Target: a mean nearest-neighbour distance of 2.2866 Å within 0.0006 Å for CuCl2 (single layer). Variable: biaxial strain in its plane. Calculations: PBE, VASP. The admissible settings are 0, +0.5, +1 and +2 %, and no others.

Starting at +2 %: 2.2943 Å. The value so far is too high. Since stretching a crystal usually moves its atoms apart, the next setting is +0.5 %, on the side this indicates. It gives 2.2847 Å. The last two runs, joined by a straight line, put the target near +0.80 %. Run at +1 %, the closest available: 2.2879 Å. Between +0.5 % and +1 % there is no further setting, and the target of 2.2866 Å lies between their results. Neither result is within the tolerance. The best available is +1 %, which gives 2.2879 Å. Interpolating linearly gives an estimate of about +0.80 % for the target.